# Locating the share of Li replaced by Na at which Li8HfO6 (R-3) reached the desired longitudinal speed of sound

In this section, the share of Li replaced by Na was sought at which the longitudinal speed of sound of Li8HfO6 (R-3) reached 5.436 km/s to within 0.030 km/s. The runs were made with SevenNet-0 in SevenNet. No settings other than 12.5, 62.5, 75 and 100 % could be used for the runs.

At 100 %, the first calculation yielded 5.028 km/s. A value that was too low came from the first run, which had used the outermost setting. This left settings on a single side, and the run with 75 % that came next gave 5.315 km/s. A linear estimate from the last two runs placed the target near 64 %. The run was made at the nearest available setting, 62.5 %, and gave 5.456 km/s. This lay within the tolerance of the target, and the search ended there after three runs.